## Finding the biaxial strain in its plane that gives Ge5Sn3Se4S4 (single layer) a wanted minimum direct gap

For Ge5Sn3Se4S4 (single layer), the minimum direct gap is to be brought to 1.00 eV, within 0.01 eV, by choosing the biaxial strain in its plane. Calculations with PBEsol in VASP at different settings settle the question. Here the available settings are 0, +1, +2 and +3 %, and results exist for no others.

The first run, at 0 %, gives 0.82 eV. We started at one end of the available settings, and the value there is too low. Only the settings on the opposite side can help, so the next run uses +1 % and yields 0.89 eV. Drawing a straight line through the last two results, we expect the target near +2.6 %. We therefore run at +3 %, the closest available setting, and obtain 1.00 eV. Since this lies within the tolerance of the target value, we stop here, having made three runs in total.